Matching a target defect formation energy within point defects in crystals that contain oxygen

Using PBEsol in Quantum ESPRESSO 7.5, we calculate the defect formation energy of 15 point defects in crystals that contain oxygen one by one until one comes within 0.30 eV of 4.39 eV.

We start from the outward shift of the neighbours of the candidates, which earlier calculations have already provided.

```json
[
  {"candidate": "BAsO4", "crystal structure": "I-4", "defect": "B vacancy, cell of 29 atoms", "mean outward shift of neighbours (Å)": 0.01},
  {"candidate": "LaYP2O8", "crystal structure": "I-4m2", "defect": "O vacancy (site 1 of 2), cell of 35 atoms", "mean outward shift of neighbours (Å)": -0.11},
  {"candidate": "Hf3TiO8", "crystal structure": "P-43m", "defect": "Hf vacancy, cell of 23 atoms", "mean outward shift of neighbours (Å)": 0.23},
  {"candidate": "MgGeO3", "crystal structure": "C2/m", "defect": "Ge-on-Mg antisite, cell of 30 atoms", "mean outward shift of neighbours (Å)": 0.05},
  {"candidate": "CaTi2PbO6", "crystal structure": "P4mm", "defect": "Pb-on-Ca antisite, cell of 40 atoms", "mean outward shift of neighbours (Å)": 0.01},
  {"candidate": "ScGa2InO6", "crystal structure": "R3", "defect": "O vacancy (site 2 of 2), cell of 39 atoms", "mean outward shift of neighbours (Å)": -0.07},
  {"candidate": "SrSiO3", "crystal structure": "cubic perovskite", "defect": "Sr vacancy, cell of 39 atoms", "mean outward shift of neighbours (Å)": 0.02},
  {"candidate": "CsP2H5O8", "crystal structure": "P-1", "defect": "O vacancy (site 8 of 8), cell of 31 atoms", "mean outward shift of neighbours (Å)": -0.71},
  {"candidate": "Zn2Al3GaO8", "crystal structure": "R-3m", "defect": "Zn vacancy, cell of 27 atoms", "mean outward shift of neighbours (Å)": 0.09},
  {"candidate": "Na3SbO3", "crystal structure": "I-43m", "defect": "Sb vacancy, cell of 27 atoms", "mean outward shift of neighbours (Å)": 0.27},
  {"candidate": "ZrHf2TiO8", "crystal structure": "Pm", "defect": "O vacancy (next to 2 Hf and 1 Ti), cell of 23 atoms", "mean outward shift of neighbours (Å)": 0.01},
  {"candidate": "Mg2VBO6", "crystal structure": "R3", "defect": "B vacancy, cell of 39 atoms", "mean outward shift of neighbours (Å)": 0.56},
  {"candidate": "MgZnO2", "crystal structure": "R-3m", "defect": "Mg vacancy, +2.4% biaxial strain in the (0001) plane, cell of 27 atoms", "mean outward shift of neighbours (Å)": 0.19},
  {"candidate": "LiTi2O4", "crystal structure": "spinel", "defect": "Li vacancy, cell of 27 atoms", "mean outward shift of neighbours (Å)": 0.05},
  {"candidate": "ZrHfO4", "crystal structure": "I-4m2", "defect": "O vacancy (next to 1 Hf and 2 Zr), cell of 29 atoms", "mean outward shift of neighbours (Å)": 0.00}
]
```

Earlier results for point defects in crystals that contain oxygen show that those with a larger outward shift of the neighbours mostly have a higher defect formation energy. We use that to pick the next candidate.

The first candidate, the B vacancy in BAsO4, gives 11.25 eV.

The result is above the target, so we move to a smaller outward shift of the neighbours and try the O vacancy in CsP2H5O8, at −0.71 Å. It gives 3.28 eV.

That is too low. The next candidate, the O vacancy in ScGa2InO6, has a larger outward shift of the neighbours (−0.07 Å) and gives 4.19 eV.

So this crystal matches within the tolerance, and the search stops here.